Volume per atom of PtSn2Se3S3 (Cm) as a function of biaxial strain in the (001) plane

Goal: find the biaxial strain in the (001) plane at which the volume per atom of PtSn2Se3S3 (Cm) reaches 23.906 Å³, within 0.010 Å³. Calculations with rVV10 in the unnamed plane-wave code are used to answer this. Available settings for the runs: 0, +0.8, +1.6 and +2.4 %, and no others.

The search starts at 0 %, which gives 23.674 Å³. Result too low at this point. It is known that stretching a crystal usually gives it more volume. Following that, +0.8 % was tried and gave 23.773 Å³. From the last two runs, a linear estimate gives roughly +1.87 %. The closest setting that can be run is +1.6 %, and it yields 23.849 Å³. Drawing a straight line through the two latest results puts the target at about +2.20 %, so +2.4 % is used as the nearest available setting. Result: 23.909 Å³. That is within tolerance, so the search stops here.